Which of 15 crystals of four elements has a density of 10.8 g/cm³, within 0.3 g/cm³? To find out, the density is calculated for one candidate at a time with PBE in VASP.

We already have the mean atomic mass for all candidates, and it is listed below.

| candidate | mean atomic mass (u) |
|---|---|
| SrZnPdSi2 (I-4m2) | 63 |
| ZrTiPt2Si4 (Pm) | 80 |
| Ga4In2As3N3 (Cm) | 65 |
| TaNbV2O8 (Pm) | 42 |
| Sc5Ga2InN8 (P1) | 37 |
| Mg3Cd3TeS5 (P31m) | 58 |
| HfTi2Pb3O9 (Pmm2) | 69 |
| Co2Ni6Pd3Pt (Pmm2) | 82 |
| ZrCrAgS4 (P2/m) | 54 |
| NaLiCu2O4 (P-1) | 28 |
| TiTaNbC3 (Imm2) | 60 |
| HfTa2NbC4 (Cmmm) | 85 |
| Ga2Fe3Co3Rh2 (P4mm) | 69 |
| HfTi3S7O (Amm2) | 47 |
| MgIn2SiO6 (P-6m2) | 38 |

Earlier results for crystals of four elements show that those with a higher mean atomic mass mostly have a higher density as well. This trend guides the choice of which candidate to try next.

The search begins with HfTi3S7O, which yields 4.0 g/cm³. Since the value lies below the target, we turn to a crystal with a higher mean atomic mass, namely HfTa2NbC4 with 85 u, and obtain 12.3 g/cm³. From the last two points, a straight line reaches the target at a mean atomic mass of about 78 u. We therefore calculate ZrTiPt2Si4, whose mean atomic mass of 80 u is closest, and obtain 8.7 g/cm³. A straight line through the last two results puts the target at a mean atomic mass of about 83 u. Of the candidates left, Co2Ni6Pd3Pt comes nearest, at 82 u, and it gives 10.9 g/cm³. This is within the tolerance around the target of 10.8 g/cm³, so the crystal sought has been found.